Which of 12 crystals of two elements has an effective electron mass of 1.2 mₑ, within 0.1 mₑ? The effective electron mass is calculated for one candidate at a time, with r2SCAN in the unnamed code. Structures come from an earlier relaxation with PBEsol. The band gap of each candidate is known from earlier calculations. The table below lists them.

| candidate | structure | band gap (eV) |
|---|---|---|
| Ta2O5 | C2/c | 3.64 |
| La2O3 | P-3m1 | 4.23 |
| Nb2O5 | C2/c | 3.03 |
| Si3N4 | P31c | 5.31 |
| WO3 | P6/mmm | 0.97 |
| SiGe | R3m | 0.67 |
| Ge3N4 | P31c | 2.71 |
| In2Te5 | I4/m | 1.03 |
| Ga2Se3 | P6_122 | 1.68 |
| ZrO2 | P2_1/c | 4.16 |
| Si2C3 | R3m | 0.54 |
| Sn3N4 | I-43d | 0.63 |

Earlier results for crystals of two elements show a trend. Those with a larger band gap mostly have a larger effective electron mass. This guides the choice of the next candidate.

1. Starting candidate: Sn3N4, with 0.1 mₑ.
2. The result is below the target. Nb2O5 has a larger band gap (3.03 eV) and is tried next. It gives 1.2 mₑ.

This is the crystal that was looked for. The search ends here.